Os (hcp): the isotropic strain is sought at which the pressure equals 27.9 GPa within 3.0 GPa. Runs use PBE in the unnamed code. The available settings are limited to -3, -2.5, -2, -1.5, -1, -0.5, +0.5, +1, +1.5, +2, +2.5 and +3 %.

The search begins at +2 %, with a result of −20.4 GPa. Compressing the lattice raises the pressure. With the value too low, the next run uses +1.5 % and gives −15.9 GPa. By a linear estimate the target lies at about −3.37 %. The next run is at the nearest available setting, −3 %: 45.1 GPa. From a straight line through the two latest results, the target is expected near −1.73 %. At −1.5 %, the nearest setting available, the result is 20.1 GPa. The last two runs, joined by a straight line, put the target near −1.97 %. The run at −2 %, the closest setting available, gives 27.8 GPa. The target was 27.9 GPa. This result is within tolerance, and the search stops here.